**Finding the biaxial strain in the (001) plane that gives Ta2NbAsO10 (Amm2) a chosen band gap**

Our target is a band gap of 2.569 eV for Ta2NbAsO10 (Amm2), within 0.030 eV. We vary the biaxial strain in the (001) plane and calculate each setting with PBE in the unnamed code. We treat the settings as a discrete list: -1.5, 0, +1.5 and +3 %. A run at any value outside this list is not possible.

The first run, at 0 %, gives 3.097 eV.

The value lies above the target. A single run gives no direction, so we add a second run at -1.5 %, which gives 3.153 eV.

That moves us away from the target. We turn round and run at +3 %, which gives 2.590 eV.

The result matches 2.569 eV within the tolerance, which ends the search.